### Tuning the lattice parameter a of AlP (zinc blende) by share of P replaced by As

Target: a lattice parameter a of 5.605 Å for AlP (zinc blende), within 0.010 Å. The setting varied is share of P replaced by As, and the lattice parameter a is calculated with PBEsol using VASP 6.6.1. Runs are available only at 0, 16.7, 66.7, 83.3 and 100 %.

Run 1 was made at 83.3 % and gave 5.645 Å. A second point is needed to find the direction, as the value is too high. At 16.7 % it is 5.505 Å.

Drawing a straight line through the last two results puts the target near 64 %. At 66.7 %, the nearest setting available, the result is 5.609 Å. Since this is within tolerance, the search ends after three runs.

All runs described above are listed below in the order they were made.

| share replaced (%) | a (Å) |
|---|---|
| 83.3 | 5.645 |
| 16.7 | 5.505 |
| 66.7 | 5.609 |